**Finding a crystal with a chosen band gap among films that contain cadmium**

The task is to pick, from 9 films that contain cadmium, a crystal whose band gap is 2.39 eV, give or take 0.09 eV. Each candidate is calculated in turn with PBEsol, using Quantum ESPRESSO.

The table below lists the mean nearest-neighbour distance of each candidate, known from earlier calculations.

```
candidate       crystal structure    film  mean nearest-neighbour distance (Å)
Cd2HgSe2S(100)               Imm2   8.5 Å                               2.5438
Li3Cd(110)                  Fm-3m   4.7 Å                               2.8494
TiCd(100)                  P4/nmm   8.6 Å                               2.7593
ZnCd3Se4(010)                  Cm   6.3 Å                               2.5046
CdCN2(110)                  I-42d   3.4 Å                               1.4362
CdO(11-20)               wurtzite   5.5 Å                               2.1247
HgCdTe2(110)               Pmc2_1  11.9 Å                               2.7745
Cd2TeSe(100)               P4/nmm   4.2 Å                               2.6722
ZnCdTe2(110)                I-42d   4.5 Å                               2.6155
```

Let us use what is already known about films that contain cadmium. For these crystals, earlier results show that a larger mean nearest-neighbour distance mostly comes with a smaller band gap, and this helps us decide which candidate to try.

We begin the search with Cd2TeSe(100). The result is 0.51 eV. Too low, so next comes CdO(11-20) with a smaller mean nearest-neighbour distance of 2.1247 Å, giving 0.86 eV. Too low. So the next pick has a smaller mean nearest-neighbour distance. CdCN2(110), with 1.4362 Å, gives 2.52 eV. Here the search stops without a result. If we follow the rule that guided it and look at the values gathered so far, the mean nearest-neighbour distance we are after should be between 1.4362 Å and 2.1247 Å. No untried candidate sits inside those bounds. Of all the crystals we computed in three runs, CdCN2(110) came closest, with a value of 2.52 eV.